At which pressure does NbCoCu (Imma) reach a volume per atom of 12.1 Å³, within 0.1 Å³? I worked this out with PBEsol calculations in the unnamed plane-wave code. The setup allows runs at 0, 3, 6 and 12 GPa, but not at any other setting.

The first run, at 0 GPa, gave 12.8 Å³. With the current value too high, and given that pressure lowers the volume per atom, the sensible next step was 3 GPa. It produced 12.6 Å³. Going by a straight line through the last two points, about 10.5 GPa should hit the target. The nearest setting, 12 GPa, gave 12.1 Å³. This lands close enough to the target of 12.1 Å³, and the search ended after three runs.

I have put every run mentioned above into the table below, listed in the order they were carried out.

```
pressure (GPa)  volume per atom (Å³)
0                               12.8
3                               12.6
12                              12.1
```